Among 8 crystals of space group Pm, we look for one with an effective electron mass of 0.25 mₑ, to within 0.03 mₑ. Each candidate is calculated in turn, with rev-vdW-DF2 in VASP.

From earlier calculations we already know the band gap of each candidate:

```
candidate     band gap (eV)
Cu2C2SN2O             1.900
InSbS                 0.690
Au2C2SN2O             1.624
Ge8Te2Se3S3           0.360
Zn5Sn3TeSe7           1.238
Mo4Te7S               0.536
Ag2C2SN2O             1.992
Ge7SnTe2Se5S          0.510
```

We can use a trend from earlier results. For crystals of space group Pm, the effective electron mass is mostly larger where the band gap is larger.

Our first calculation, for Au2C2SN2O, gives 0.89 mₑ. The value is too high. Going to a smaller band gap, the next candidate is Ge8Te2Se3S3 at 0.360 eV, giving 0.26 mₑ. This crystal meets the target, and we stop after two runs.